Lattice parameter a of MnSnP2S6 (single layer) as a function of share of S replaced by Se

Target: a lattice parameter a of 6.492 Å for MnSnP2S6 (single layer), within 0.010 Å. Setting varied: share of S replaced by Se. Method: LDA in GPAW 26.7.0. For this question, the choice is limited to 0, 16.7, 66.7, 83.3 and 100 %, since those are the only settings at which runs are possible.

A first calculation at 0 % returns 6.197 Å. We began at the edge of the range of settings, and the value fell short. The search can only continue on the remaining side, and the next candidate is 16.7 %, giving 6.258 Å. Fitting a straight line to the last two runs gives about 81 %. The nearest available setting, 83.3 %, yields 6.425 Å. Since the last step moved toward the target without reaching it, we go further, to 100 %, and obtain 6.488 Å. That result is close enough to the target, and the search ends.